It was to be found at which biaxial strain in the (001) plane the mean nearest-neighbour distance of Sb4As3I3 (C2/m) comes to 2.800 Å, within 0.001 Å. For this, calculations were run with LDA in CP2K. Runs can only be carried out at the following settings: -2, -1, 0, +1 and +2 %.

The search was started at 0 %, where 2.794 Å was obtained. The run so far gave a value that is too low, and stretching a crystal usually moves its atoms apart. This points towards +2 %, which was run next and gave 2.806 Å.

From a straight line through the last two runs, the target is expected at about +1.0 %. The closest available setting is +1 %, and it gave 2.800 Å. This agrees with the target of 2.800 Å within the tolerance. In total, three runs were made.